For MnFe2Co4Ni5 (Pmm2), I'm looking for the biaxial strain in the (001) plane that gives a volume per atom of 11.200 Å³ ± 0.010 Å³, using PBE in VASP 6.6.1. The runs are limited to the following settings: -0.8, 0, +0.8 and +1.6 %.

Run 1 at 0 % comes out at 11.163 Å³.

Stretching a crystal usually gives it more volume. Given that the value is too low, +0.8 % is the sensible next setting, and it gives 11.234 Å³. No setting hits the target. 0 % and +0.8 % are neighbours and their results bracket 11.200 Å³, yet both fall outside the tolerance. Best of the two is +0.8 % at 11.234 Å³. Interpolating linearly, the target would be reached near +0.42 %.